Which of 12 crystals that contain lanthanum has a longitudinal speed of sound of 6.93 km/s, within 0.20 km/s? The longitudinal speed of sound is calculated with PBEsol in VASP, one candidate at a time.

For each candidate, the volume per atom was obtained in earlier calculations. The values are collected here.

| candidate | volume per atom (Å³) |
|---|---|
| LaYB4C4 (P4/m) | 10.7 |
| La3YS4 (Pm-3m) | 23.5 |
| CaLaTiAlO6 (F-43m) | 11.0 |
| RbLaSe2 (R-3m) | 33.0 |
| LaLuV2O8 (I-4m2) | 13.7 |
| LaGe3 (Cu3Au type) | 21.0 |
| La2O3 (P-3m1) | 15.9 |
| LaNi2 (cubic Laves) | 15.8 |
| RbLaS2 (R-3m) | 29.7 |
| LaCo2Si2 (I4/mmm) | 15.6 |
| LaMg2Al3 (P6/mmm) | 21.5 |
| LaGa2 (P6/mmm) | 23.1 |

For crystals that contain lanthanum, the volume per atom and the longitudinal speed of sound mostly move in opposite directions in earlier results, with a larger volume per atom going with a lower longitudinal speed of sound. The choice below follows this.

We start with LaGa2. Its longitudinal speed of sound comes out as 4.73 km/s. With the value below the target, LaLuV2O8 is chosen for its smaller volume per atom of 13.7 Å³. It yields 5.84 km/s. Too low. A smaller volume per atom is needed, so LaYB4C4 (10.7 Å³) is next, giving 8.28 km/s. Next, a linear estimate from the last two results gives a volume per atom of about 12.4 Å³, so CaLaTiAlO6 (11.0 Å³) is calculated. It gives 8.21 km/s. Here the search comes to an end without finding a suitable crystal. Based on the results and on the rule used to choose candidates, a volume per atom between 11.0 Å³ and 13.7 Å³ would be needed, but none of the untried candidates has one. For reference, the closest result was for LaLuV2O8, at 5.84 km/s.